V (bcc): which biaxial strain in the (001) plane gives a basal-plane product of resistivity and mean free path of 3.468 ×10⁻¹⁶ Ω m², to within 0.006 ×10⁻¹⁶ Ω m²? Calculations with r2SCAN in the unnamed plane-wave code should answer this. Possible settings for the runs: -1, -0.5, +0.5 and +1 % only.

Starting at +1 % gives 3.630 ×10⁻¹⁶ Ω m². An end setting was used first and its value is too high. Only one side is left to search, and -0.5 % comes next, with 3.486 ×10⁻¹⁶ Ω m². Moving on in the same direction to -1 %, since the last step fell short, gives 3.470 ×10⁻¹⁶ Ω m². That meets the target of 3.468 ×10⁻¹⁶ Ω m² within tolerance. No further runs needed.